This section finds, by PBEsol calculations in the unnamed plane-wave code, the biaxial strain in the (0001) plane at which the c-axis phonon-limited resistivity at 300 K of Zn (hcp) comes within 0.10 μΩ cm of 6.97 μΩ cm. Calculations are available only at -1, 0, +1 and +2 %.

An initial calculation at +1 % gives 7.74 μΩ cm. Above target, direction unknown. A second run at 0 % gives 8.75 μΩ cm.

A straight line through the last two runs reaches the target at about +1.8 %. The nearest available setting is +2 %, which gives 7.00 μΩ cm. The deviation from the target 6.97 μΩ cm is within the tolerance, so the search stops here.